We searched 14 crystals of two elements for a crystal whose maximum zone-centre phonon frequency without LO shift equals 343.50 cm⁻¹ to within 40.00 cm⁻¹, calculating one candidate at a time with rVV10 in the unnamed plane-wave code.

For all candidates, the mean atomic mass had been determined previously. The values are listed below.

| candidate | structure | mean atomic mass (u) |
|---|---|---|
| CrCl3 | R-3 | 40 |
| SnSe | Pnma | 99 |
| TiTe2 | CdI2 type | 101 |
| As2Se3 | Pnma | 77 |
| BiI | C2/m | 168 |
| Sb2Te3 | R-3m | 125 |
| NbN | rock salt | 53 |
| BN | wurtzite | 12 |
| GaSe | P6_3/mmc | 74 |
| Ni3Ge | Cu3Au type | 62 |
| As2Se3 | C2/m | 77 |
| ZnS | rock salt | 49 |
| C5Br4 | P2_1/c | 42 |
| TiSe2 | P6_3/mmc | 69 |

Earlier results for crystals of two elements had shown a tendency for those with a higher mean atomic mass to have a lower maximum zone-centre phonon frequency without LO shift, and the search made use of this.

A first calculation for ZnS yielded a maximum zone-centre phonon frequency without LO shift of 32.79 cm⁻¹. The next candidate, CrCl3, was chosen for its lower mean atomic mass of 40 u, because the previous value was too low. It gave 350.99 cm⁻¹. This crystal was therefore the one sought, and the search ended.